### Crystals that contain ruthenium: search for a crystal with the required density of states near the Fermi level

The task was to find which of 12 crystals that contain ruthenium has a density of states near the Fermi level of 0.73 states/eV per atom, within 0.04 states/eV per atom. The density of states near the Fermi level was calculated for one candidate at a time with PBE in SIESTA 5.4.2.

Known values of the mean atomic mass for the candidates are tabulated below.

```
candidate	structure	mean atomic mass (u)
AlRu2W	Heusler	103
LaTiRu2O6	R3	48
NbCoRu2	P4/mmm	88
NbRu2	cubic Laves	98
Sc2Pd3Ru3C2	P-4m2	74
Sc2Co3Ru3C2	P-4m2	59
Co3Cu2Ru	P3m1	67
AgPtRu3	R3m	121
Al4CuIrRu2	Pmmm	71
NbRuPb2O6	P4/mmm	70
Nb2CuRu	I4/mmm	88
Ti2AlRu	P4/mmm	56
```

The choice was guided by earlier results for crystals that contain ruthenium, among which a higher mean atomic mass mostly went with a higher density of states near the Fermi level.

1. The first candidate was NbCoRu2, with a density of states near the Fermi level of 1.17 states/eV per atom.
2. The value was above the target. Ti2AlRu followed, with a lower mean atomic mass of 56 u, and yielded 1.03 states/eV per atom.
3. Since the value exceeded the target, LaTiRu2O6 was chosen for its lower mean atomic mass of 48 u. The result was 0.56 states/eV per atom.

Result: no crystal found. The rule used for the search, together with the results obtained, indicated a mean atomic mass between 48 u and 56 u. None of the candidates not yet tried lay within those limits. The closest was LaTiRu2O6, at 0.56 states/eV per atom. In total, three runs were made.